Goal: the share of Te replaced by S at which the band gap of Cd4TeSe3 (Cm) reaches 1.078 eV, within 0.020 eV. Calculations with HSE06@PBE in GPAW answer this. Relaxation of the structures was done earlier, with PBE. Calculations can be run at 0, 33.3, 66.7 and 100 % and at no other settings.

The first run, at 66.7 %, gives 1.393 eV. The value is too high. With one run the direction is unknown, so we try 100 %, which gives 1.452 eV. The last step went the wrong way, so the next run is at 33.3 %, on the other side. It gives 1.287 eV. The last step went the right way but not far enough, so the next run is at 0 %, further on. It gives 1.066 eV. That lies within tolerance of the target of 1.078 eV. The search ends after four runs. An interpolation between the runs gives about 1.8 % for exactly 1.078 eV.